## Search for the pressure that gives NiSi3P4 (I-42m) a target maximum zone-centre phonon frequency without LO shift

The question is at which pressure the maximum zone-centre phonon frequency without LO shift of NiSi3P4 (I-42m) reaches 510 cm⁻¹, within 2 cm⁻¹. Calculations with PBE in VASP answer it. Only the settings 0, 2, 4 and 6 GPa are available for runs.

A first run at 0 GPa gives 488 cm⁻¹.
Step one took the extreme setting. The value came out too low. This leaves settings on a single side. 4 GPa is chosen next. The result is 509 cm⁻¹.
The condition is fulfilled. No further runs are needed.